To find the pressure at which CuIrMo2 (Pmm2) has a lattice parameter b of 4.305 Å (within 0.002 Å), I ran a series of LDA calculations with SIESTA. The calculations can only be done at 0, 2, 4, 6 and 8 GPa, not at values in between.

The first run, at 0 GPa, gives 4.328 Å. At this point the result is too high. We know that pressure usually shortens the lattice parameters, so the search moves to 2 GPa, and that run gives 4.319 Å. From a straight line through the last two runs, the target should be met at around 5.1 GPa. The closest setting is 6 GPa, and it gives 4.302 Å. Since the target falls between the values at 2 GPa and 6 GPa, 4 GPa was chosen as the next point, which yields 4.311 Å. The target of 4.305 Å lies between the results for 4 GPa and 6 GPa, which are neighbouring settings, but neither result is within the tolerance. The closest is 6 GPa at 4.302 Å, and a straight line between the two results would reach the target at about 5.3 GPa.